The question addressed is which strain along [010] under uniaxial stress brings the Poisson's ratio of Si2GeSn (Fmm2) to 0.293, within 0.001. Answers are obtained from PBEsol calculations carried out in Quantum ESPRESSO. Calculations are available only at the following settings: -1.5, -1, -0.5 and 0 %.

At −1 %, the initial calculation yields 0.290.

As the result falls short of the target and its dependence on the setting is not yet known, a second point is taken at 0 %, which gives 0.285.

Drawing a straight line through the two most recent points, one expects the target at roughly −1.60 %. The run at −1.5 %, the nearest available setting, gives 0.293.

The target of 0.293 is thereby met within the tolerance, and the search stops here.

The following table summarises all runs in the sequence in which they were performed.

| strain (%) | Poisson's ratio |
|---|---|
| −1 | 0.290 |
| 0 | 0.285 |
| −1.5 | 0.293 |